We have 10 crystals of space group I4/mmm that contain copper. We want one with a quasiparticle mass enhancement of 1.159, give or take 0.010. Each candidate is calculated separately with PBEsol+DMFT in w2dynamics. Keep in mind how the structures were prepared. They were relaxed earlier with r2SCAN. The DMFT results are for the paramagnetic state at 600 K. Here is a table of the maximum lasting d-shell moment for all candidates. The values come from earlier calculations.

```
candidate	max. lasting moment of a d shell (μB)
TiGa5Cu2	0.100
Zn2Ni5Cu	0.279
Ti2Cu	0.096
InCuPd2	0.000
In8CoCuPd2	0.319
V7Cu	0.309
CuRh2	0.186
Ti3Cu4	0.385
TiAl4Cu	0.377
Al4CuMo	0.000
```

Earlier results for crystals of space group I4/mmm that contain copper show a trend. Those with a larger maximum lasting d-shell moment mostly have a larger quasiparticle mass enhancement. We use this to guide our choice.

The search starts at V7Cu. There the quasiparticle mass enhancement is 1.341. The target is lower than this. We move to a crystal with a smaller maximum lasting d-shell moment. That is CuRh2, at 0.186 μB. The result is 1.230. By a straight line through the last two points, the target lies near 0.107 μB in maximum lasting d-shell moment. TiGa5Cu2 (0.100 μB) is nearest and gives 1.079. After three runs, the search has not found the crystal it was looking for. The search rule and the results so far both point to a maximum lasting d-shell moment between 0.100 μB and 0.186 μB. We checked the remaining candidates against this range. None of them falls inside it. For comparison, the closest result was 1.230, for CuRh2.